For Mg2Cd2HgTe5 (C2), we search for the share of Te replaced by Se that gives a density of 5.20 g/cm³, with a tolerance of 0.01 g/cm³. The calculations use r2SCAN in the unnamed plane-wave code. The available settings are 0, 40, 60, 80 and 100 %. Nothing in between can be computed.

Our starting point is 0 %, with a result of 5.32 g/cm³. The first run, at the outermost setting, gave a value that is too high. With that, the search can only move in one direction. Next comes 40 %, with a result of 5.28 g/cm³. We moved in the right direction but are not there yet. The next run, further on at 80 %, gives 5.22 g/cm³. From the last two runs, a linear estimate puts the target at roughly 93 %. We run at 100 %, as close as we can get, and obtain 5.17 g/cm³. Between 80 % and 100 % there is no further setting to try, and neither of them lands within the tolerance of the target. Of the two, 80 % comes closest with 5.22 g/cm³. If we draw a straight line between the results, 5.20 g/cm³ is reached at about 88 %.